At which biaxial strain in the (0001) plane would the in-plane stress of NbP (WC type) come to -1.998 GPa, within 0.400 GPa? This was determined by PBEsol calculations in VASP 6.6.1. Runs were possible only at the following settings: -1.5, -0.75, +0.75 and +1.5 %.

A first calculation was made at -1.5 %. The result was -4.485 GPa. At this point the result was too low. It is known that more stretching needs more tensile stress. The search therefore moved to +0.75 %, which gave 2.097 GPa. A straight line through the last two runs reached the target at about -0.65 %. The nearest setting available was -0.75 %, which gave -2.209 GPa. This value was accepted as within the tolerance, which ended the search.

The runs are tabulated below in the order in which they were performed.

```
strain (%)  in-plane stress (GPa)
-1.5                       -4.485
0.75                        2.097
-0.75                      -2.209
```